## Mean nearest-neighbour distance across crystals that contain niobium: finding a crystal with a set value

The task is to find, among 14 crystals that contain niobium, a crystal whose mean nearest-neighbour distance is 2.022 Å within 0.030 Å. Each candidate is computed in turn with LDA in VASP 6.6.1.

The table gives the known mean atomic mass of the candidates.

| candidate | mean atomic mass (u) |
|---|---|
| Nb3Co2Cu (P4/mmm) | 77 |
| TaNbO5 (Pm) | 51 |
| LiNb2AgO6 (R3) | 40 |
| Nb4AsP3 (C2) | 67 |
| TaNbV2O8 (Pm) | 42 |
| TaNbO4 (Cmmm) | 56 |
| TaNbSi2 (Pmmm) | 83 |
| TaNbAl6 (C2/m) | 54 |
| TaNbC2 (P-6) | 74 |
| NbCu5 (R-3c) | 68 |
| Nb2O5 (I4/mmm) | 38 |
| ZrNbCN (I4_1md) | 53 |
| NbAl5Rh4 (P4/mmm) | 64 |
| Hf2Nb2C3N (R3m) | 74 |

Here we rely on earlier results for crystals that contain niobium, in which a higher mean atomic mass mostly goes together with a larger mean nearest-neighbour distance.

For TaNbSi2, the first candidate, the result is 2.569 Å. To bring the result down, the search picks a crystal with a lower mean atomic mass: TaNbO4 (56 u). It gives 2.009 Å. That result matches the target of 2.022 Å, and the search stops after two runs.